The question here is which of 12 crystals of space group Pmmm has a shear modulus of 100.78 GPa, to within 3.00 GPa. We calculate the shear modulus for one candidate at a time with PBE in the unnamed code.

The table below lists the mean nearest-neighbour distance for each candidate, taken from earlier calculations.

| candidate | mean nearest-neighbour distance (Å) |
|---|---|
| TaAlB4 | 1.96 |
| Ti2NbRu4W | 2.66 |
| TiNbSi2 | 2.60 |
| Sn3Pb3Te5S | 3.16 |
| Ti4Al3Ga | 2.82 |
| TaInB4 | 2.02 |
| Fe5Ni4Pt | 2.49 |
| TiTaSi2 | 2.60 |
| Ti2NbRu4Mo | 2.66 |
| TaGaB4 | 2.01 |
| ZrVSi2 | 2.65 |
| ZrHfSiGeO8 | 1.94 |

In earlier work on crystals of space group Pmmm, the shear modulus has generally been lower where the mean nearest-neighbour distance is larger, so we pick candidates with that in mind.

For Ti4Al3Ga, the first candidate, the calculated shear modulus is 69.82 GPa.

This is below the target, so we move to a crystal with a smaller mean nearest-neighbour distance, namely Fe5Ni4Pt (2.49 Å), which gives 86.54 GPa.

The value falls short of the target, which points to a smaller mean nearest-neighbour distance. The next candidate is TaInB4, with 2.02 Å, giving 83.82 GPa.

The result for TaInB4 has moved away from the target, against the rule of thumb, so the mean nearest-neighbour distance is clearly not all that counts. The search continues. Since the value is too low, a crystal with a smaller mean nearest-neighbour distance comes next. That is ZrHfSiGeO8, at 1.94 Å, and it yields 100.38 GPa.

The result meets the target of 100.78 GPa, so this is the crystal we wanted.